**Crystals that contain tantalum: selection by density of states near the Fermi level**

Which of 12 crystals that contain tantalum has a density of states near the Fermi level of 0.38 states/eV per atom, within 0.03 states/eV per atom? The density of states near the Fermi level is calculated for one candidate at a time with PW91 in SIESTA 5.4.2.

For all candidates the mean atomic mass is available in advance:

```
candidate           mean atomic mass (u)
TaSi (Cmmm)                       104.52
Ta3Si (Pm-3n)                     142.73
Sr2TaBiO6 (P4/mmm)                 66.12
TaCo3 (Cu3Au type)                 89.44
TaNbCN (Pm)                        74.97
Ta3Nb3AlPt (R3)                   130.45
HfTa2NbN4 (P2/m)                   86.17
TaMo3 (Pm-3n)                     117.20
TaVO4 (Cmmm)                       49.31
TaCrN2 (Imm2)                      65.24
TaGe (zinc blende)                126.79
TaCoSi2Ge2 (R3m)                   73.55
```

Earlier results for crystals that contain tantalum show that those with a higher mean atomic mass mostly have a higher density of states near the Fermi level. This guides the choice of candidate.

Starting with TaSi, one obtains 0.42 states/eV per atom. The value lies above the target, so HfTa2NbN4, whose mean atomic mass of 86.17 u is lower, is calculated next, giving 0.40 states/eV per atom. As the value meets the target of 0.38 states/eV per atom within the tolerance, the search ends with this crystal.